**Hf3CN2 (P2_1/m): adjusting biaxial strain in the (001) plane to reach a given density**

I ask at which biaxial strain in the (001) plane the density of Hf3CN2 (P2_1/m) reaches 13.477 g/cm³, within 0.040 g/cm³, and answer it with r2SCAN calculations in VASP 6.6.1. Only the settings -2, -1, 0, +1 and +2 % are open to calculation.

At +2 % the result is 13.118 g/cm³.

I next try +1 %, because the current value is too low and stretching a crystal usually lowers its density. The run gives 13.300 g/cm³.

From the last two runs, a straight line points to about 0.0 %. At 0 %, the nearest available setting, the result is 13.482 g/cm³.

This meets the target of 13.477 g/cm³ within the tolerance, so no further run is needed.